# Which of the crystals of space group P2_1/c has the target bulk modulus?

Using SevenNet-0+D3(BJ) in SevenNet, we go through 8 crystals of space group P2_1/c one by one, looking for a bulk modulus of 129.88 GPa within 2.00 GPa. From earlier calculations, the volume per atom is already known for every candidate:

```
candidate  volume per atom (Å³)
LuScAl2O6                 11.05
ZnSnN2                    14.29
LaScAl2O6                 12.22
Sc2ZnSiO6                  9.76
ScAl2InO6                 10.96
SrLa2ZrO6                 15.70
CaLa2ZrO6                 14.50
C5Br4                     21.50
```

For crystals of space group P2_1/c, earlier calculations suggest that the volume per atom and the bulk modulus tend to move in opposite directions: a larger volume per atom mostly means a lower bulk modulus. That guides which candidate to try. First up is Sc2ZnSiO6, with a bulk modulus of 183.29 GPa. The result is too high, so the next volume per atom should be larger. CaLa2ZrO6 has 14.50 Å³. It gives 127.36 GPa. A straight line through the last two results puts the target at a volume per atom of about 14.29 Å³. Of the candidates left, ZnSnN2 comes nearest (14.29 Å³), and it gives 129.78 GPa. That fits the target of 129.88 GPa, so this crystal is the answer.